At which biaxial strain in the (001) plane does TiRu2W (P4/mmm) reach a Fermi velocity of 5.072 ×10⁵ m/s, within 0.040 ×10⁵ m/s? I worked this out with PBEsol calculations in SIESTA. These calculations start from structures that had already been relaxed with r2SCAN. For the setting itself, the options are limited to -4.5, -3, -1.5 and 0 %.

First I tried −1.5 % and got 4.734 ×10⁵ m/s. Since the value was too low and a single run gives no direction, I tried −4.5 % next and got 5.224 ×10⁵ m/s. Going by a straight line through the last two points, about −3.6 % should hit the target. The nearest setting, −3 %, gave 5.047 ×10⁵ m/s. Since that falls inside the tolerance, no further runs were needed. In total it took three runs.